The problem is to find which of 10 crystals that contain bismuth has an effective electron mass of 0.29 mₑ, within 0.02 mₑ. The effective electron mass is calculated with rVV10 in the unnamed code, for one candidate at a time. We begin from the values of minimum direct gap found in earlier calculations, which are given for each candidate in the table.

| candidate | structure | minimum direct gap (eV) |
|---|---|---|
| BiSeBr | Pnma | 1.441 |
| TaPb2BiO6 | Pmm2 | 1.527 |
| BiSBr | Pnma | 1.824 |
| Sc3BiTe2Se4 | Cm | 0.877 |
| BiTeBr | Pnma | 1.151 |
| SnBiSbS4 | R3m | 0.490 |
| ScBiSb2Te6 | Cm | 0.565 |
| Al2Bi2Te3S3 | Pm | 0.606 |
| SiBiTe3 | R-3 | 0.447 |
| Ca2NbBiO6 | Pmm2 | 1.917 |

For crystals that contain bismuth, earlier results indicate that the effective electron mass is mostly larger where the minimum direct gap is larger. The choice of candidate is guided accordingly.

For BiTeBr, the first candidate, the effective electron mass is found to be 0.25 mₑ. Since the value is too low, the next candidate should have a larger minimum direct gap. We choose BiSeBr (1.441 eV), which gives 0.29 mₑ. The calculation for BiSeBr gives 0.29 mₑ, within the tolerance of the target, and the search is complete after two runs.